Selecting one of the crystals that contain chlorine by its density

Out of 10 crystals that contain chlorine, I want one whose density comes to 2.04 g/cm³ within 0.10 g/cm³. The calculations use PBE+D3(BJ) in VASP 6.6.1, and I do them for one candidate at a time. The mean atomic mass is already known for every candidate and is listed below.

| candidate | structure | mean atomic mass (u) |
|---|---|---|
| MgH16Cl2O8 | P1 | 9 |
| WBr2Cl2 | Cmmm | 83 |
| LiCl | rock salt | 21 |
| SrCl2 | fluorite | 53 |
| HClF2 | P4mm | 19 |
| NaCl | rock salt | 29 |
| CsPbCl3 | cubic perovskite | 89 |
| H2CClF | P2_1 | 14 |
| NaCl | CsCl type | 29 |
| H14C4N10Cl2O | P1 | 9 |

Among crystals that contain chlorine, a higher mean atomic mass has mostly gone with a higher density in earlier results, so I chose the next candidate on that basis.

1. For MgH16Cl2O8, the first candidate, I get 1.30 g/cm³.
2. The value lies below the target, which points to a higher mean atomic mass. The next candidate is NaCl (CsCl type), with 29 u, and it yields 2.39 g/cm³.
3. A linear estimate from the last two results points to a mean atomic mass near 23 u. The closest remaining crystal is LiCl, at 21 u, which gives 2.21 g/cm³.
4. The straight line through the last two results meets the target near a mean atomic mass of 13 u, so I ran H2CClF, whose mean atomic mass of 14 u is the closest left. It gives 1.62 g/cm³.
5. From the last two runs, a straight line reaches the target at a mean atomic mass of about 19 u. I took HClF2 (19 u), the nearest one left, and got 1.99 g/cm³.

That is within tolerance of the target, so this is the crystal the search was for.